Among 13 crystals of space group Pmma, which one has a Young's modulus of 42.2 GPa, within 10.0 GPa? I find out with MACE-MPA-0 calculations in MACE, one crystal at a time. Here is the volume per atom of each candidate, as known from previous calculations.

```
candidate,volume per atom (Å³)
TiAl2Co3,12.1
NbVO4,18.7
TaAl2Co3,12.6
AgAu3Sn4,23.9
FeCoNi2,11.2
NbMoN2,10.5
BaCuO2,16.3
Y2MnCo2Ni,15.8
TaVB4,8.5
ZnCdGeO4,12.2
CaPbO2,17.1
NbVN2,9.8
ZnCdSnO4,13.4
```

For crystals of space group Pmma, a larger volume per atom has mostly gone with a lower Young's modulus in earlier results, and this guides my choice.

I start with CaPbO2. The calculation gives 61.4 GPa. Since the value is too high, I move to NbVO4, whose volume per atom is larger at 18.7 Å³. The result is 53.9 GPa. I need a lower value, so I go to a crystal with a larger volume per atom. For AgAu3Sn4, with 23.9 Å³, I get 37.1 GPa. It matches the target of 42.2 GPa within the tolerance, so this is the crystal I was looking for.